Which of these 11 films that contain gallium has an ionisation energy of 5.52 eV, to within 0.02 eV? We work through them one at a time with WC in SIESTA. Keep in mind that the geometries were taken from a PBEsol relaxation done beforehand.

Before starting, it helps to have the band gap of each candidate at hand. These values come from earlier calculations:

| candidate | crystal structure | film | band gap (eV) |
|---|---|---|---|
| AlGa4AsP4(11-20) | R3m | 7.8 Å | 1.13 |
| GaN(110) | zinc blende | 4.9 Å | 1.35 |
| GaIn4As5(11-20) | R3m | 6.4 Å | 0.40 |
| AlGaPN(11-20) | P3m1 | 3.5 Å | 2.46 |
| Al5GaN6(10-10) | P31m | 4.7 Å | 1.99 |
| Ga3AlAs4(11-20) | P3m1 | 6.0 Å | 0.87 |
| Ga4Se5S(010) | – | 12 Å, S at the surface | 1.31 |
| Al3Ga2InAs6(010) | Cm | 18.3 Å | 0.88 |
| GaAs(11-20) | wurtzite | 4.0 Å | 1.81 |
| GaAlAs2(11-20) | P3m1 | 10.0 Å | 1.32 |
| GaInN2(11-20) | P3m1 | 5.0 Å | 0.66 |

A useful guide for films that contain gallium: in earlier results, a larger band gap mostly came with a higher ionisation energy. We choose candidates with this in mind.

First up is AlGa4AsP4(11-20), with a result of 5.28 eV.

That is too low, so next we take a crystal with a larger band gap: GaAs(11-20), whose band gap is 1.81 eV. It gives 5.47 eV.

A linear estimate from the last two results points to a band gap of about 1.99 eV. The closest remaining candidate is Al5GaN6(10-10), at 1.99 eV. It gives 5.43 eV.

This goes against our rule of thumb: Al5GaN6(10-10) took us away from the target. So the band gap is only a rough guide, and the search goes on. To bring the value up we choose a larger band gap: AlGaPN(11-20) has 2.46 eV and gives 5.51 eV.

That is within the tolerance, so this is the crystal we were looking for.